Candidates are calculated one after another until one has an ionisation energy of 6.4 eV, within 0.1 eV. The pool holds 8 sheets that contain gallium. The method is LDA in VASP.

Each candidate has a band gap from earlier calculations. These values are collected in the table.

| candidate | form | band gap (eV) |
|---|---|---|
| Ga3TeSeS | single layer | 1.720 |
| GaInSe2 | 2 layers | 1.077 |
| GaS | single layer | 2.493 |
| GaP | single layer | 1.520 |
| GaSe | turned 180°, Se over Se | 1.758 |
| GaSBr | single layer | 1.324 |
| GaN | single layer | 2.442 |
| GaAs | single layer | 0.262 |

Among sheets that contain gallium, a larger band gap mostly goes with a higher ionisation energy. This rule comes from earlier results. It is used to pick the next candidate.

The search starts with GaInSe2. The result is 5.6 eV.

The result falls short. Next comes GaS, with a larger band gap of 2.493 eV. The calculation gives 6.4 eV.

This result meets the target of 6.4 eV. The search ends with this crystal.